Finding the share of O replaced by S at which HfTi3O8 (Cmmm) reaches a chosen mean nearest-neighbour distance

We wish to determine the share of O replaced by S that brings the mean nearest-neighbour distance of HfTi3O8 (Cmmm) to 2.268 Å, to within 0.020 Å. The calculations are made in VASP with PBE. The calculations can be carried out only at the following settings: 0, 25, 50, 87.5 and 100 %.

We begin at 50 % and obtain 2.141 Å. The result falls short of the target. With only one point, the right direction is unknown, so a second calculation follows at 0 %. It gives 1.976 Å. If we draw a straight line through the last two runs, it meets the target at roughly 88 %. We therefore take the nearest available setting, 87.5 %, and obtain 2.264 Å. This is within the tolerance of the target, so the search ends here after three runs.